We now ask at which biaxial strain in the (100) plane the density of RbMnCuS2 (I-4m2) reaches 4.38 g/cm³, to within 0.01 g/cm³, and we answer this with calculations using PBEsol in GPAW. In answering this, we are restricted to the settings at which a run can be made, namely -1, -0.5, 0, +0.5 and +1 %.

We begin at 0 %, where the calculation yields 4.41 g/cm³. So far the result is too high. Physics tells us that stretching a crystal usually lowers its density, and following that hint we move to +0.5 %, where the value comes out at 4.38 g/cm³. At +0.5 % we have 4.38 g/cm³, close enough to 4.38 g/cm³, and the search is complete after two runs.